## Worked example: which strain along [0001] under uniaxial stress yields the wanted maximum zone-centre phonon frequency without LO shift for Al5As2P3 (R3m)

The maximum zone-centre phonon frequency without LO shift of Al5As2P3 (R3m) depends on the strain along [0001] under uniaxial stress. We look for the strain along [0001] under uniaxial stress at which it equals 444 cm⁻¹, within 1 cm⁻¹. All runs use PBE in the unnamed plane-wave code. Runs are possible only at the settings -1, 0, +1 and +2 %.

A first calculation at 0 % yields 446 cm⁻¹. The value exceeds the target. We do not yet know the direction of change, so a second run is made at -1 %. The result is 451 cm⁻¹.

The direction was wrong. We switch to the other side and try +1 %. This gives 441 cm⁻¹. The results for 0 % and +1 % lie on either side of 444 cm⁻¹. These two settings are neighbours. Neither is within the tolerance. We therefore keep 0 %, whose result is 446 cm⁻¹. The target would be reached at about +0.4 % on a straight line between them.